Finding a wanted density of states near the Fermi level among crystals of space group P-6m2

Among 12 crystals of space group P-6m2, you look for a density of states near the Fermi level of 0.25 states/eV per atom, with a tolerance of 0.02 states/eV per atom. The calculations run one by one in VASP with r2SCAN. The crystal structures were relaxed with rev-vdW-DF2 before these calculations. The mean atomic mass is known for all candidates and appears in the following table.

```
candidate  mean atomic mass (u)
ReWS4                     83.05
ZnGeN2                    41.51
CrPI                      69.96
MoSnTe4                  120.84
WPCl                      83.42
WSbCl                    113.68
InBN2                     38.41
Ag4NCl                    80.16
ZnGeSeS                   62.26
ZnSnN2                    53.03
MnTeS                     71.53
BeSiN2                    16.28
```

Among crystals of space group P-6m2, those with a higher mean atomic mass mostly have a higher density of states near the Fermi level in earlier results, and this guides our choice.

First you compute MoSnTe4 and get 0.34 states/eV per atom. That is too high, so the next candidate has a lower mean atomic mass: WSbCl, with 113.68 u. It gives 0.61 states/eV per atom. WSbCl goes against the rule of thumb and takes the value further from the target. Clearly the mean atomic mass alone does not decide, and you carry on. To bring the value down, you take ZnSnN2, with a lower mean atomic mass (53.03 u), and obtain 0.19 states/eV per atom. A straight line through the two latest results reaches the target at a mean atomic mass of about 61.69 u. The best match left is ZnGeSeS (62.26 u), and it yields 0.26 states/eV per atom. That matches the target of 0.25 states/eV per atom, and the search ends after four runs.